# Setting share of Se replaced by Te to obtain a target mean nearest-neighbour distance for HfSe2 (CdI2 type)

At which share of Se replaced by Te would the mean nearest-neighbour distance of HfSe2 (CdI2 type) come to 2.7631 Å, within 0.0100 Å? This was determined by r2SCAN+D3(BJ) calculations in VASP. Runs were possible only at the following settings: 0, 25, 50, 75 and 100 %.

A first calculation was made at 100 %. The result was 2.8778 Å.

A value that was too high came from the first run, which had used the setting at the end of the range. The search therefore continued with 75 % on the only side left, and this run gave 2.7683 Å. With 2.7683 Å at 75 %, the target was met. In total, two runs were made.